Screening of crystals of space group I4/mmm that contain fluorine with respect to formation energy

A crystal with a formation energy of -2.96 eV/atom, within 0.07 eV/atom, was searched for among 9 crystals of space group I4/mmm that contain fluorine. To this end, the formation energy was computed with SIESTA 5.4.2, using LDA, for one candidate at a time. The mean nearest-neighbour distance of each candidate, as known from earlier calculations, is listed in the following table.

\begin{tabular}{lr}
\hline
candidate & mean nearest-neighbour distance (Å) \\
\hline
Mg2CdPbF8 & 2.2206 \\
Ba3Y2O5F2 & 2.3485 \\
Cd3Br4F2 & 2.3899 \\
CsBrF & 2.5307 \\
NaBrF & 2.2644 \\
Ba3In2O5F2 & 2.3141 \\
HfF2 & 2.2594 \\
Ba3Sc2O5F2 & 2.2513 \\
K2MgF4 & 2.1247 \\
\hline
\end{tabular}

Candidates were selected with the help of earlier results for crystals of space group I4/mmm that contain fluorine, which show that a larger mean nearest-neighbour distance mostly coincides with a higher formation energy.

For Ba3Sc2O5F2, the first candidate, the formation energy was calculated as -3.89 eV/atom.

This result is too low, so a crystal with a larger mean nearest-neighbour distance was chosen next: Cd3Br4F2, whose mean nearest-neighbour distance is 2.3899 Å. It gave -1.37 eV/atom.

A straight line through the last two results put the target at a mean nearest-neighbour distance of about 2.3024 Å. Of the candidates left, Ba3In2O5F2 came nearest, at 2.3141 Å, and gave -2.93 eV/atom.

This crystal is therefore the one that was sought, and the search was ended.